# Picking a candidate from crystals that contain tin with a given shear modulus

To find which of 17 crystals that contain tin has a shear modulus of 25 GPa within 1 GPa, I calculated the shear modulus for one candidate at a time with SevenNet-l3i5 in SevenNet 0.13.0.

Earlier calculations give the following formation energies for the candidates:

```
candidate,structure,formation energy (eV/atom)
Li4In2SnPb,R-3m,-0.3037
BaHf2SnO6,Pmm2,-2.9416
Sr2RuSnO6,C2/m,-1.9554
SnSiO4,P2,-2.0296
VSn3Se2S6,C2,-0.4431
In2GeSnO6,R3,-1.4247
Cu5AuSn2,Pmm2,-0.0006
Zn2CdSnO4,C2/m,-1.0518
Mg2SnS3,Immm,-1.0057
Ti2SnPbO6,R-3,-2.1411
Zr10AlIn6Sn,P-31m,-0.3520
ZnSnAsP,I2_12_12_1,-0.2145
Ni2AgSn2,P3m1,-0.1549
CdSnP2,P-4m2,-0.0956
ZnSnO3,Cm,-1.3725
Si3Ge2SnN8,C2,-0.4197
Fe2SnPb3,Fmm2,0.2667
```

Looking at earlier results for crystals that contain tin, the ones with a higher formation energy mostly show a lower shear modulus, so the formation energy serves as a guide in the choice. Starting with Ni2AgSn2, the result is 28 GPa. We are above the target, so I chose Cu5AuSn2, which has a higher formation energy (-0.0006 eV/atom). The calculation gives 15 GPa. We are below the target, so I chose CdSnP2, which has a lower formation energy (-0.0956 eV/atom). The calculation gives 25 GPa. So this crystal is the one, found after three runs.